This section locates, by PBE calculations in VASP, the biaxial strain in the (11-20) plane for which the strain normal to the plane of TaNbAg2O6 (R3) equals -1.88 % within 0.20 %. Calculations are available only at -2, -1, +1 and +2 %.

A first run at -1 % returns 1.09 %. The value so far is too high. Since a crystal that is stretched in a plane usually gets thinner across it, the next run used +1 %, which gave -1.01 %. Drawing a straight line through the last two results gives about +1.8 % for the target. At +2 %, the nearest setting available, the result is -1.91 %. The result meets the target of -1.88 % within the tolerance, ending the search after three runs.